For Cu2H2SO (Pm), the biaxial strain in the (001) plane required for an in-plane stress of -0.39 GPa within 0.08 GPa is located by successive MACE-MPA-0 runs in MACE. Calculations are available only at the following settings: -1.6, -0.8, +0.8 and +1.6 %.

An initial run at -1.6 % gives -0.78 GPa. The current value is too low. Since more stretching needs more tensile stress, the next run uses -0.8 % and gives -0.38 GPa. This meets the target of -0.39 GPa within tolerance, and the search stops. Interpolation between runs gives exactly -0.39 GPa at about -0.820 %.